### Search over strain along [010] under uniaxial stress for a chosen volume per atom of WMo3N4 (C2/m)

For WMo3N4 (C2/m) we search for the strain along [010] under uniaxial stress that gives a volume per atom of 10.112 Å³ within 0.010 Å³. Each run is a PET-OMat-S calculation in UPET 0.3.1. Calculations can be done at -3, -1.5, 0, +1.5 and +3 %, and at no other setting.

We start at 0 % and get 10.083 Å³.

The value so far is too low. Since stretching a crystal usually gives it more volume, the next setting to try is +1.5 %, which gives 10.151 Å³. We stop here with no setting that works. The results for 0 % and +1.5 % lie on either side of 10.112 Å³, and these two settings are next to each other, so there is nothing in between to try. Neither is within the tolerance. The closest is 0 %, giving 10.083 Å³, and a straight line between the two results crosses the target at about +0.6 %.